The goal is a lattice parameter b of 5.77 Å for Al2SbP (P-4m2), with a tolerance of 0.01 Å, and the setting we vary is the share of Sb replaced by As. Each run is a PBE calculation in VASP. We can only run the calculation at a fixed set of settings, namely 0, 33.3, 66.7 and 100 %.

At 66.7 %, the first calculation comes out at 5.69 Å. We're below the target, and from one run we can't see which way to go. The next run, at 100 %, gives 5.61 Å. A straight line through the last two results hits the target at roughly 33 %. The nearest setting to that is 33.3 %, which gives 5.77 Å. Since this is within the tolerance of the target value, there is no need for another run.